We want a crystal with a Debye temperature of 258.60 K, give or take 10.00 K, from a set of 12 crystals of space group P4/mmm. Each candidate gets its own SevenNet-l3i5 calculation in SevenNet.

The table below gives the mean atomic mass of each candidate, which is known beforehand.

```json
[
  {"candidate": "TiNbAl5Co", "mean atomic mass (u)": 41.83},
  {"candidate": "MnFe6Co", "mean atomic mass (u)": 56.12},
  {"candidate": "BaZrAl2O6", "mean atomic mass (u)": 37.85},
  {"candidate": "Cu6SnSb", "mean atomic mass (u)": 77.72},
  {"candidate": "NiPt2Sn", "mean atomic mass (u)": 141.89},
  {"candidate": "LaLuAl2O6", "mean atomic mass (u)": 46.38},
  {"candidate": "Sr2CaSn3O9", "mean atomic mass (u)": 47.70},
  {"candidate": "Ti2RuMo", "mean atomic mass (u)": 73.19},
  {"candidate": "Ba3ZrNb2O9", "mean atomic mass (u)": 55.53},
  {"candidate": "BaTaNO2", "mean atomic mass (u)": 72.86},
  {"candidate": "CdPbF4", "mean atomic mass (u)": 65.93},
  {"candidate": "BaCaRu2O6", "mean atomic mass (u)": 47.55}
]
```

The choice is guided by earlier results for crystals of space group P4/mmm. There, crystals with a higher mean atomic mass mostly had a lower Debye temperature.

We start with Ba3ZrNb2O9 and get 473.79 K. The last result sits above the target. Next comes Cu6SnSb, with its higher mean atomic mass of 77.72 u, and it gives 202.99 K. Drawing a straight line through the last two results, the target should lie near a mean atomic mass of 73.16 u. The closest remaining candidate is Ti2RuMo (73.19 u), which gave 336.18 K. The search stops here without a match. Going by the results so far and the rule behind the search, the crystal we want should have a mean atomic mass between 73.19 u and 77.72 u, but none of the untried candidates falls in that range. The closest result was for Cu6SnSb, at 202.99 K.